### A target maximum gap near the Fermi level among magnesium-doped crystals

I wanted to find which of 15 magnesium-doped crystals has a maximum gap near the Fermi level of 3.5 eV, within 0.2 eV, calculating the maximum gap near the Fermi level for one candidate at a time with PBEsol in VASP 6.6.1.

Earlier calculations provide the distance to the site's neighbours for all candidates. I list them here.

| candidate | crystal structure | defect | mean distance to neighbours (Å) |
|---|---|---|---|
| Al2Ga2InAs5 | R3m | Mg-doped, cell of 30 atoms | 2.564 |
| LaYAl2O6 | R32 | Mg-doped, cell of 40 atoms | 2.009 |
| ZnCoO3 | R-3 | Mg-doped, cell of 40 atoms | 2.012 |
| Sc3GaInN5 | Cm | Mg-doped, cell of 30 atoms | 2.245 |
| AlBN2 | P3m1 | Mg-doped, −2% biaxial strain in the (0001) plane, cell of 32 atoms | 1.921 |
| GaBO3 | R-3c | Mg-doped, cell of 40 atoms | 2.077 |
| CsRbInAgBr6 | F-43m | Mg-doped, cell of 40 atoms | 2.655 |
| ZnN2O6 | Pa-3 | Mg-doped, cell of 36 atoms | 2.096 |
| Al2InAsP2 | P3m1 | Mg-doped, cell of 24 atoms | 2.491 |
| CdH2O2 | Cm | Mg-doped, cell of 30 atoms | 2.131 |
| NaNO3 | R-3c | Mg-doped, cell of 40 atoms | 2.111 |
| ScInN2 | R-3m | Mg-doped, −2% biaxial strain in the (0001) plane, cell of 28 atoms | 2.276 |
| AlGa2N3 | I-4m2 | Mg-doped, cell of 30 atoms | 2.050 |
| TiMnO3 | R3c | Mg-doped, cell of 40 atoms | 2.097 |
| NaScO2 | R-3m | Mg-doped, +4.5% biaxial strain in the (0001) plane, cell of 28 atoms | 2.259 |

Earlier results for magnesium-doped crystals show that those with a larger distance to the site's neighbours mostly have a smaller maximum gap near the Fermi level. I use this to guide the choice. I started with Mg-doped AlGa2N3 and obtained 2.4 eV. To bring the value up, I picked Mg-doped AlBN2, with a smaller distance to the site's neighbours (1.921 Å), and got 3.4 eV. With this result inside the tolerance, I have found the crystal, after two runs.